The aim is to find a crystal among 13 films that contain aluminium whose electron affinity is 4.666 eV, accurate to 0.090 eV. Candidates are run one at a time with LDA in SIESTA 5.4.2. Before these calculations, all structures had been relaxed using r2SCAN. The table below lists the band gap for each candidate, taken from earlier calculations.

| candidate | crystal structure | film | band gap (eV) |
|---|---|---|---|
| ScAlN2(010) | Pna2_1 | 6.8 Å | 2.664 |
| AlGaSbAs(11-20) | P3m1 | 6.3 Å | 0.485 |
| Al3GaInP5(11-20) | R3m | 5.9 Å | 0.475 |
| YAlO3(11-20) | R-3c | 7.9 Å | 3.991 |
| AlN(110) | rock salt | 10.0 Å | 1.198 |
| Li3AlGa2Se3S3(010) | Cm | 5.5 Å | 1.462 |
| AlGa2SbAs2(11-20) | P3m1 | 10.3 Å | 0.671 |
| Al5SbAs3P(11-20) | R3m | 4.0 Å | 1.951 |
| AlGa4InN6(010) | Cm | 4.9 Å | 1.241 |
| AlGaPN(11-20) | P3m1 | 7.0 Å | 1.183 |
| Al3Ga2As5(11-20) | R3m | 6.0 Å | 0.356 |
| Al2GaInN4(100) | I-4 | 6.8 Å | 0.281 |
| Al2O3(11-20) | R3m | 6.0 Å | 4.047 |

The choice is guided by earlier results for films that contain aluminium, in which candidates with a larger band gap mostly have a smaller electron affinity. A first calculation, for Al2GaInN4(100), yields an electron affinity of 4.792 eV. Since the value is too high, a crystal with a larger band gap comes next. That is Al3GaInP5(11-20), at 0.475 eV, and it yields 5.030 eV. With Al3GaInP5(11-20), the result moves further from the target rather than closer, so the band gap alone cannot guide the search. We keep going. Since the value is too high, a crystal with a larger band gap comes next. That is AlGaPN(11-20), at 1.183 eV, and it yields 4.190 eV. The linear estimate from the last two results is a band gap of about 0.782 eV. The closest remaining candidate is AlGa2SbAs2(11-20), at 0.671 eV, which gives 4.287 eV. This is below the target, so we move to a crystal with a smaller band gap, namely AlGaSbAs(11-20) (0.485 eV), which gives 4.677 eV. The result meets the target of 4.666 eV, so this is the crystal we wanted.